# Screening crystals of space group P6_3mc that contain tellurium for a given band gap

We look for a band gap of 0.28 eV, within 0.05 eV, among 10 crystals of space group P6_3mc that contain tellurium. Each candidate is calculated in turn with PBEsol in the unnamed code.

We already have the mean atomic mass for all candidates, as listed here.

| candidate | mean atomic mass (u) |
|---|---|
| MgZn3Te4 | 91.36 |
| Zn2HgTe3 | 119.02 |
| Zn3CdTe4 | 102.37 |
| Zn3HgTe4 | 113.39 |
| BiTeF | 118.53 |
| MgZn2Te3 | 89.64 |
| HgZnTe2 | 130.29 |
| Zn3PbTe4 | 114.22 |
| ZnTe | 96.49 |
| LaTeF | 95.17 |

For crystals of space group P6_3mc that contain tellurium, earlier results suggest that mean atomic mass and band gap move in opposite directions: a higher mean atomic mass usually means a smaller band gap. This is how the candidates are chosen.

First calculated: MgZn3Te4, giving 1.39 eV. The result is too high. We move to a crystal with a higher mean atomic mass, Zn2HgTe3 (119.02 u), which gives 0.26 eV. Since this lies within the tolerance, the search ends with this crystal.